Search among crystals that contain cobalt for a chosen shear modulus

LDA calculations in CP2K are used to find, among 9 crystals that contain cobalt, one with a shear modulus of 167.85 GPa. A result within 4.00 GPa counts as a match. Candidates are calculated one by one.

Earlier calculations give the volume per atom of each candidate. They are listed below.

```
candidate              volume per atom (Å³)
ZrTiCo2As2 (P-4m2)                   14.748
FeCo (WC type)                        9.631
CoSi (P2_13)                         10.299
ZrCoAs (half-Heusler)                15.632
ZrTiCo2Bi2 (P-4m2)                   18.066
CdCoSb2S2 (Pm)                       20.027
MnCoS (half-Heusler)                 12.363
CoSi2 (fluorite)                     12.222
CoBi (NiAs type)                     17.872
```

Within crystals that contain cobalt, the shear modulus is mostly lower where the volume per atom is larger. Earlier results show this trend. It guides which candidate comes next.

ZrTiCo2Bi2 is calculated first. It gives 61.73 GPa. The result is below the target. The next candidate should have a smaller volume per atom. FeCo, at 9.631 Å³, gives 166.72 GPa. That is close enough to 167.85 GPa. This crystal is the one looked for.